The task is to find which of 8 crystals that contain lutetium has a band gap of 3.65 eV, within 0.20 eV. The band gap is calculated for one candidate at a time with r2SCAN in GPAW 26.7.0. For each candidate, the formation energy is available from earlier work and is summarised here.

| candidate | structure | formation energy (eV/atom) |
|---|---|---|
| LaLu2ScS6 | Pmn2_1 | -2.3190 |
| La2LuY3O9 | P3m1 | -3.7394 |
| LuHfNO2 | Pmma | -2.6375 |
| LuPtSn | P-62m | -1.1320 |
| LuScSi2O7 | C2 | -3.4196 |
| LuYAgOs | F-43m | -0.3164 |
| Lu3ScOs8 | P3m1 | -0.4247 |
| Rb2LiLuCl6 | R-3m | -2.3986 |

Among crystals that contain lutetium, a higher formation energy has in earlier results mostly gone with a smaller band gap, and the selection is made accordingly.

First, Rb2LiLuCl6 was calculated, giving 5.86 eV. Too high. Following the rule of thumb, LuPtSn was chosen next for its higher formation energy of -1.1320 eV/atom, and it gave 0.00 eV. The straight line through the two latest results met the target at a formation energy of about -1.9209 eV/atom, and LaLu2ScS6, at -2.3190 eV/atom, was the nearest candidate left. It gave 2.28 eV. After three runs, no crystal meeting the condition has been found. The results and the search rule together place the formation energy of the wanted crystal between -2.3986 eV/atom and -2.3190 eV/atom, a range that no remaining candidate occupies. Nearest to the target of 3.65 eV was LaLu2ScS6, with 2.28 eV.